### Finding the pressure that gives Zr2Pb2N3F3 (Pmmm) a chosen lattice parameter a

At which pressure does the lattice parameter a of Zr2Pb2N3F3 (Pmmm) reach 4.0093 Å, within 0.0090 Å? Calculations with PBE in VASP 6.6.1 answer this. Runs can be made at 0, 5, 10 and 15 GPa only.

At 0 GPa, the first result is 4.1357 Å. The result so far was too high. Since pressure usually shortens the lattice parameters, the next run used 5 GPa. It gave 4.0663 Å. A straight line through the last two runs reaches the target at about 9.1 GPa. The nearest available setting is 10 GPa. It gives 4.0040 Å. The value is within the tolerance of the target, so the search stopped.